The aim is the pressure at which the volume per atom of CaCuSnO4 (I4mm) comes to 11.164 Å³, within 0.020 Å³. The runs use PBEsol in GPAW 26.7.0. Only the settings 0, 1.5, 3 and 6 GPa can be computed.

The first run, at 0 GPa, gives 11.649 Å³. So far the result is too high. Because pressure lowers the volume per atom, the search moves to 1.5 GPa. The result there is 11.521 Å³. Drawing a straight line through the last two points puts the target near 5.7 GPa. At 6 GPa, the nearest available setting, the value is 11.177 Å³. This matches the target within the tolerance. The search ends here, after three runs.